This search covers 11 crystals that contain zinc. The goal is a bulk modulus of 65 GPa, within 3 GPa. Each candidate is calculated in turn with SevenNet-0 in SevenNet 0.13.0.

The following values of the mean nearest-neighbour distance were calculated earlier. There is one per candidate.

| candidate | structure | mean nearest-neighbour distance (Å) |
|---|---|---|
| ZnNiAg | P-62m | 2.497 |
| ZnGe2O5 | P-1 | 1.832 |
| Zn2Ga2O5 | P6_3/mmc | 1.973 |
| Zn2GeSnAs4 | I-4 | 2.510 |
| Ca2ZnCl2O2 | I4/mmm | 2.350 |
| CaMg2ZnCd2O6 | Cm | 2.053 |
| Zn4Te2SeS | C2/m | 2.699 |
| Mg2ZnCd3O6 | Cm | 2.053 |
| ZnCd2TeS2 | Imm2 | 2.543 |
| ZnIn2O4 | spinel | 2.101 |
| BaZnNF | P4/nmm | 2.395 |

For crystals that contain zinc, earlier data link mean nearest-neighbour distance and bulk modulus in opposite directions. A larger mean nearest-neighbour distance mostly comes with a lower bulk modulus. The search follows this link.

The first crystal tried is CaMg2ZnCd2O6, with a bulk modulus of 96 GPa.

The value exceeds the target. The search moves to a larger mean nearest-neighbour distance. Ca2ZnCl2O2 has 2.350 Å and gives 63 GPa.

This crystal meets the target. No further candidates were checked.